# Dependence of the band gap of Si (diamond) on thickness of a hydrogen-capped film with (311) faces

At which thickness of a hydrogen-capped film with (311) faces does Si (diamond) attain a band gap of 1.23 eV, to within 0.04 eV? This was determined from LDA calculations performed with GPAW 26.7.0. The crystal structures had previously been relaxed with HSE06. Calculations are available only at the following settings: 6.6, 9.8, 13.1 and 16.4 Å.

The search started at 6.6 Å with a result of 1.68 eV.

The first run used the extreme setting and returned a value that was too high. This left settings on a single side of it, of which 9.8 Å was tried next. The result was 1.20 eV.

This lies within the tolerance of the target value, and the search therefore stops here.